# Tuning the mean nearest-neighbour distance of Ag3Ru3Mo2 (Amm2) through the shear strain between [001] and [010]

Question: at which shear strain between [001] and [010] does the mean nearest-neighbour distance of Ag3Ru3Mo2 (Amm2) reach 2.610 Å, within 0.001 Å? Calculations with PBEsol in VASP answer it. Runs are possible only at 0, +1.8, +3.6 and +5.4 %.

At 0 %, the first run gives 2.620 Å. Because the first run already sits at the end of the available range and its result is too high, the search continues on the one remaining side with +3.6 %, which yields 2.616 Å. The step helped but was too small, so +5.4 % is tried next and gives 2.609 Å. That meets the target: at +5.4 %, the result is 2.609 Å, after three runs. Exactly 2.610 Å would lie at about +5.14 %, interpolated between runs.